The effective hole mass across crystals of three elements and how to hit a target

The aim here is to find, among 10 crystals of three elements, one with an effective hole mass of 1.808 mₑ to within 0.060 mₑ. Each candidate is calculated in turn using r2SCAN in GPAW. The crystal structures had been relaxed beforehand with PBEsol.

Each candidate's band gap has been calculated before, and the values are gathered here.

```
candidate	structure	band gap (eV)
HfSiO4	Cmmm	2.5
TiSiO4	Cmmm	1.6
AlGa2Sb3	I-4m2	0.8
AlBP2	P3m1	0.6
Cs2HgSe2	Pbam	2.3
Ca4Te3Se	Pm-3m	2.0
ScGaO3	R3m	2.6
TiGeO4	I-4m2	2.9
ScTaO4	I-4m2	3.2
ZrSiO4	Cmmm	2.0
```

Earlier results for crystals of three elements show that those with a larger band gap mostly have a larger effective hole mass, which helps guide the choice here.

We begin with Ca4Te3Se, whose effective hole mass comes out as 0.352 mₑ. With the result below the target, we try ScTaO4, whose band gap of 3.2 eV is larger. Its result is 1.804 mₑ. So this crystal is the one sought, found in two runs.